We want the biaxial strain in the (001) plane at which NbMo3S8 (Imm2) has a volume per atom of 17.63 Å³, within 0.03 Å³. To find it, runs are made with PBE+D3(BJ) in VASP 6.6.1. A run may be requested at -1, -0.5, 0, +0.5 and +1 %, but not at any other setting.

We begin at 0 %, which gives 17.50 Å³. So far the result is too low. Given that stretching a crystal usually gives it more volume, the setting on the side indicated is +1 %, and it yields 17.80 Å³. Drawing a straight line through the last two results, we expect the target at about +0.43 %. The nearest setting we can use is +0.5 %. It gives 17.65 Å³. The result falls within the tolerance, so no further runs are needed. In all, three runs were made.